For HfPbSO2 (P4/mmm), we look for the pressure that brings the maximum zone-centre phonon frequency without LO shift to 510 cm⁻¹, to within 6 cm⁻¹, using PBE calculations in VASP. For this, the options are 0, 3, 6, 9 and 12 GPa, with nothing outside that list.

First up is 0 GPa, giving 466 cm⁻¹. Run one used an extreme setting, and its value was too low. That leaves settings on one side only, and 6 GPa comes next, giving 523 cm⁻¹. Since the target falls between the results at 0 GPa and 6 GPa, we try 3 GPa, which lies in between. The result is 495 cm⁻¹. The search ends without a match. The target of 510 cm⁻¹ falls between the results for the neighbouring settings 3 GPa and 6 GPa, and both miss the tolerance. 6 GPa comes closest with 523 cm⁻¹. Interpolating linearly puts the target at roughly 4.6 GPa.